# Finding the thickness of a film with (11-20) faces that gives ZrV2CN2 (P3m1) the wanted work function

We want to know at what thickness of a film with (11-20) faces the work function of ZrV2CN2 (P3m1) comes to 3.469 eV, give or take 0.006 eV. To find out, we run PBEsol in the unnamed code. You can pick from 4.5, 6.1, 7.6 and 9.1 Å, and no other settings are possible for the runs.

The first setting is 6.1 Å, which gives 3.606 eV. That is too high. One run does not tell us which way to go, so we make a second run at 4.5 Å, which gives 3.687 eV.

We moved away from the target, so the next run is at 7.6 Å, on the other side. It gives 3.472 eV. This is within the tolerance of the target, so the search stops here.